## Finding a crystal with a chosen formation energy among crystals that contain aluminium

I look for a formation energy of −1.109 eV/atom, within 0.040 eV/atom, among 15 crystals that contain aluminium. Each candidate is calculated separately with r2SCAN+SOC in the unnamed plane-wave code. Earlier calculations give the mean nearest-neighbour distance of each candidate:

```
candidate,structure,mean nearest-neighbour distance (Å)
TiAl4Mo,Amm2,2.6691
AlBN2,R3m,1.6419
Ti2AlC,R-3m,2.3018
TiTaAl5Mo,P4/mmm,2.7646
GaAlN2,P3m1,1.9057
Al7Cu,Fm-3m,2.7846
Al2InBiAs2,P3m1,2.5704
Al5Ir,Pmmm,2.6594
V3Al2WC2,P3m1,2.2022
AlCu2Sn3,Fmm2,2.7562
ThAl3,P6_3/mmc,2.8430
TaAlCu2,P4/mmm,2.5749
AlW2,P4_2/mnm,2.5533
AlCu3,Cu3Au type,2.5755
Nb4Al3,P6/mmm,2.6302
```

Earlier results for crystals that contain aluminium show that those with a larger mean nearest-neighbour distance mostly have a higher formation energy. I use this to choose candidates.

I begin with TiAl4Mo and get a formation energy of −0.336 eV/atom. That is above the target. Next is GaAlN2, with a smaller mean nearest-neighbour distance of 1.9057 Å. Result: −1.136 eV/atom. That matches −1.109 eV/atom, so the search ends here.